Target: a mean nearest-neighbour distance of 2.385 Å (tolerance 0.001 Å) for CoPd3Si3Ge (Pm), adjusted through the pressure. Method: PBE, VASP. Calculations are available only at 0, 2, 4 and 8 GPa.

At 0 GPa, the first calculation yields 2.400 Å.
The value obtained so far is too high, and pressure usually brings the atoms closer together. The search therefore moved to 4 GPa, where the result is 2.385 Å.
This meets the target within the tolerance, so the search terminates.